### The biaxial strain in the (010) plane at which I2O5 (P2_1/c) reaches a target in-plane stress

For I2O5 (P2_1/c), we search for the biaxial strain in the (010) plane at which the in-plane stress equals 0.689 GPa within 0.200 GPa. All runs use r2SCAN in the unnamed code. Only -3, -1.5, +1.5 and +3 % are available as settings for the runs.

We start at +3 % and obtain 1.314 GPa. We know that more stretching needs more tensile stress. With the current value too high, this points to -1.5 %, which yields -0.828 GPa. A straight line through the last two runs reaches the target at about +1.7 %. The nearest available setting, +1.5 %, gives 0.739 GPa. We accept this result, since it falls within the tolerance around the target 0.689 GPa. The search ends after three runs.